Adjusting biaxial strain in the (001) plane to set the density of Ag3Pd3Sn2 (Pmm2)

The aim is to find the biaxial strain in the (001) plane at which the density of Ag3Pd3Sn2 (Pmm2) equals 10.20 g/cm³ to within 0.01 g/cm³. Calculations were performed with MACE-MPA-0 in MACE 0.3.16. Within this data set, the setting takes the values 0, +1, +2 and +3 % only.

The first run, at 0 %, gives 10.27 g/cm³.

The value obtained so far is too high, and stretching a crystal usually lowers its density. The search therefore moved to +2 %, where the result is 10.12 g/cm³.

From a straight line through the previous two runs, the target is expected at about +0.9 %. The next run was therefore made at +1 % and gives 10.20 g/cm³.

With this result inside the tolerance, the search is complete. It required three runs.